Finding the biaxial strain in the (001) plane that gives EuBi2BrO4 (P4/mmm) the wanted volume per atom

Task: find the biaxial strain in the (001) plane at which the volume per atom of EuBi2BrO4 (P4/mmm) reaches 18.32 Å³, within 0.06 Å³. Calculations use PBE in VASP 6.6.1. Runs are possible at -2.4, -1.2, 0, +1.2 and +2.4 % only.

Start at −1.2 %. Result: 18.07 Å³. The value so far is too low. Since stretching a crystal usually gives it more volume, the next setting is 0 %. It gives 18.34 Å³. This falls within the tolerance, and the search is done.